## Finding the strain along [100] under uniaxial stress at which AlIn3Sb2P2 (Amm2) reaches a target volume per atom

To find out at which strain along [100] under uniaxial stress the volume per atom of AlIn3Sb2P2 (Amm2) equals 28.65 Å³ to within 0.03 Å³, a series of r2SCAN calculations was run in VASP. Only the settings -2, -1, 0, +1 and +2 % were available for the runs.

A first run was made at −2 % and gave 28.45 Å³. Physics gives a clear hint here: stretching a crystal usually gives it more volume. With the value too low, the next setting to try was 0 %, and it produced 28.73 Å³.

A linear estimate from the last two runs puts the target near −0.6 %, so I chose the nearest available setting, −1 %, where the result is 28.59 Å³. Neither −1 % nor 0 % meets the tolerance, although the target of 28.65 Å³ lies between their results and the two settings are neighbours. The closest result is 28.59 Å³, from −1 %. Drawing a straight line between both results gives about −0.6 % for the target.